Which of 13 crystals that contain silver has a maximum zone-centre phonon frequency without LO shift of 271.20 cm⁻¹, within 20.00 cm⁻¹? Candidates are calculated one at a time with PBE in SIESTA 5.4.2.

Earlier calculations give the mean nearest-neighbour distance of each candidate:

```
candidate	structure	mean nearest-neighbour distance (Å)
TiAg3	Cu3Au type	2.9526
ScAgO2	R-3m	2.1141
In4CuAg	I422	2.8855
AlAgRhRu	F-43m	2.6870
LaAg	CsCl type	3.2902
NbAg7	Im-3m	2.8585
FeAgAs	P4/nmm	2.4683
AgRu3	Cmmm	2.7311
Mg2AgPd	P4/mmm	2.8051
AgBiO2	R-3m	2.1772
InAg2Sn	Cmmm	3.1214
HfAgSn	half-Heusler	2.9049
LiAgO	P4/mmm	2.1103
```

Within crystals that contain silver, candidates with a larger mean nearest-neighbour distance have mostly shown a lower maximum zone-centre phonon frequency without LO shift in earlier results, which directs the selection.

AgBiO2 comes first and gives 520.49 cm⁻¹.

Next, with a larger mean nearest-neighbour distance: AgRu3 (2.7311 Å), giving 242.51 cm⁻¹.

The linear estimate from the last two results is a mean nearest-neighbour distance of about 2.6739 Å. The closest candidate left is AlAgRhRu, at 2.6870 Å, which gives 265.52 cm⁻¹.

This is the crystal being looked for. The search ends after three runs.